Goal: find the biaxial strain in the (0001) plane at which ZrV5CN5 (P3m1) has a volume per atom of 9.33 Å³ within 0.02 Å³, using r2SCAN calculations in VASP 6.6.1. Runs are possible only at -1, 0, +1 and +2 %.

With 0 % as the starting point, the value is 9.17 Å³.

It is known that stretching a crystal usually gives it more volume. With the current value too low, that points to +1 %, and the run there gives 9.32 Å³.

The target of 9.33 Å³ is met within the tolerance, and the search is complete after two runs.